## Which thickness of a film with (010) faces gives the wanted ionisation energy for GaAlAs2 (Cm)

The ionisation energy of GaAlAs2 (Cm) should come to 5.544 eV, within 0.004 eV. The question is which thickness of a film with (010) faces achieves this. Runs with HSE06@PBE in GPAW are used to find out. The structures used here come from an earlier relaxation with PBEsol. The search is limited to 4, 6, 8 and 10.1 Å. Runs cannot be made at any other setting.

The search starts at 4 Å. The result is 5.820 eV. Run one sat at the edge of the available settings. It came out too high. The remaining candidates all lie on one side. Next is 8 Å. Its value is 5.543 eV. The target is met. The search ends here, after two runs.